Which biaxial strain in the (001) plane gives ZnO (zinc blende) the minimum direct gap we want?

At which biaxial strain in the (001) plane does the minimum direct gap of ZnO (zinc blende) reach 0.596 eV, within 0.008 eV? I answer this with PBEsol calculations in Quantum ESPRESSO. I can only run the calculations at 0, +0.75, +1.5 and +2.25 %, so the answer must be picked from these settings.

I start at +0.75 % and get 0.579 eV. This is too low, and one run does not tell me which way to go. So I make a second run at 0 %, which gives 0.617 eV. I have to stop without a setting that fits. 0 % and +0.75 % sit next to each other and bracket 0.596 eV, but each result is outside the tolerance. Of the two, +0.75 % comes closest at 0.579 eV. On a straight line between them, the target would be met at about +0.41 %.